**Adjusting biaxial strain in the (001) plane to reach a target in-plane stress for GaIn2As3 (I-4m2)**

We sought the biaxial strain in the (001) plane at which the in-plane stress of GaIn2As3 (I-4m2) reaches -2.583 GPa, within 0.200 GPa, using PBE+D3 calculations in SIESTA 5.4.2. Runs are available at -3, -1.5, +1.5 and +3 % and at no other settings.

We began at +1.5 %, which yields 1.103 GPa. The value obtained so far is too high. Since more stretching needs more tensile stress, the next run was made at -3 %, which gives -2.626 GPa. With the target of -2.583 GPa now matched within the tolerance, the search ends after two runs. Interpolated between the calculated settings, the exact value -2.583 GPa lies at approximately -2.95 %.